Finding a crystal with the required longitudinal speed of sound among crystals that contain molybdenum

Problem: which of the 13 crystals that contain molybdenum has a longitudinal speed of sound of 4.48 km/s, to within 0.20 km/s? The longitudinal speed of sound is calculated with PBEsol in CP2K 2026.2, one candidate at a time.

Each candidate's mean atomic mass is already available and is listed here.

| candidate | mean atomic mass (u) |
|---|---|
| V2FeMo (Heusler) | 63.4 |
| NbMo2 (CdI2 type) | 94.9 |
| BaMoO3 (cubic perovskite) | 56.3 |
| AlMo (Cmmm) | 61.5 |
| CsMo2BiO8 (P-3m1) | 55.1 |
| Cd3Mo (Cu3Au type) | 108.3 |
| WMo (CsCl type) | 139.9 |
| SrMoO3 (cubic perovskite) | 46.3 |
| WMoN2 (P3m1) | 77.0 |
| MoB2 (P6/mmm) | 39.2 |
| MoSi2 (P6_222) | 50.7 |
| PtMoSi (half-Heusler) | 106.4 |
| WMoPb2O8 (I-4) | 68.5 |

For crystals that contain molybdenum, earlier results show the longitudinal speed of sound is mostly lower where the mean atomic mass is higher. That points the way.

The first candidate is AlMo. Its longitudinal speed of sound comes out at 6.67 km/s. The result is too high, so a crystal with a higher mean atomic mass comes next: PtMoSi, with a mean atomic mass of 106.4 u. It gives 4.59 km/s. That matches the target within the tolerance, and the search is complete after two runs.